This search looked for a crystal among 14 single layers whose effective hole mass was 0.687 mₑ to within 0.100 mₑ. Each candidate was calculated separately with PBEsol in VASP 6.6.1.

Earlier calculations had already given minimum direct gap for every candidate. These values are listed below.

```
candidate     minimum direct gap (eV)
MgSn3O4                          2.71
SrBiSe2F                         0.73
PbSb2Te4                         1.00
PH6CF                            4.50
Pt3SnSe8                         1.23
Ta2BiAsS4O4                      2.21
CdBiClO2                         3.21
Zn3SiPb2Cl18                     1.52
ZnBiSbTe4                        0.81
Mo2TeSe2S                        1.42
PdSe2                            1.48
GeSnBi4S8                        0.87
W2MoTe6                          1.18
ScTeI                            1.69
```

Among single layers, a larger minimum direct gap had mostly gone with a larger effective hole mass in earlier results, and the choice was guided by this. The first candidate was Zn3SiPb2Cl18, with an effective hole mass of 3.357 mₑ. Since the last result exceeded the target, SrBiSe2F was tried next, as its minimum direct gap of 0.73 eV was smaller. It gave 0.110 mₑ. The last two results, joined by a straight line, suggested a minimum direct gap of about 0.87 eV. The next run was therefore for GeSnBi4S8, at 0.87 eV, and gave 0.739 mₑ. The search ended with GeSnBi4S8, which gave 0.739 mₑ and met the target of 0.687 mₑ.